## The pressure at which Sc2ZrPbO6 (R32) reaches a chosen minimum direct gap

The task was to determine the pressure that brings the minimum direct gap of Sc2ZrPbO6 (R32) to 2.126 eV within 0.020 eV. I used PBE in SIESTA for this. Before these calculations, the structures were relaxed with PBEsol. The calculations can only be carried out at 0, 4, 8, 12 and 16 GPa, so the answer is limited to these settings.

A first run at 0 GPa gave a value of 2.348 eV. With the extreme setting of the first run giving too high a result, every remaining candidate lay on a single side of it. Of these, 8 GPa was tried next, and the calculation returned 2.199 eV.

On a straight line through the two latest runs, the target falls at about 11.9 GPa. The run at 12 GPa, the closest available, gave 2.124 eV. At 12 GPa the value of 2.124 eV meets the target of 2.126 eV, and the search was complete after three runs.